At which strain along [0001] under uniaxial stress does the band gap of Ga2O3 (R-3c) reach 2.75 eV, within 0.01 eV? Calculations with LDA in SIESTA answer this. Calculations are available only at -2, -1, 0, +1 and +2 %.

The first run is made at 0 %. The result is 2.79 eV. This is too high. One run does not show which way to go. A second run is made at −2 %. It gives 2.82 eV.

The last two runs define a straight line. It meets the target at about +2.7 %. The next run is at +2 %, the nearest setting. The result is 2.69 eV. The target lies between the results at 0 % and +2 %. The next run is at +1 %, between the two. It gives 2.75 eV. This is within the tolerance, and the search ended.

The following table summarizes the runs. Their order is the order in which they were made.

| strain (%) | band gap (eV) |
|---|---|
| 0 | 2.79 |
| −2 | 2.82 |
| 2 | 2.69 |
| 1 | 2.75 |